**Adjusting strain along [010] under uniaxial stress to reach a target transverse strain for ZrS3 (P2_1/m)**

PET-OMat-S+D3(BJ) calculations in UPET are used to find the strain along [010] under uniaxial stress at which ZrS3 (P2_1/m) has a transverse strain of 0.7 %, to within 0.1 %. The available settings are -3, -1.5, +1.5 and +3 %, and no runs can be made at other values.

Run 1 at -1.5 % yields 0.4 %. Current value: too low. It is known that a crystal that is stretched in one direction usually shrinks across it. This points to -3 % as the next setting, and it gives 0.7 %. This meets the target within the tolerance, and no further runs are needed.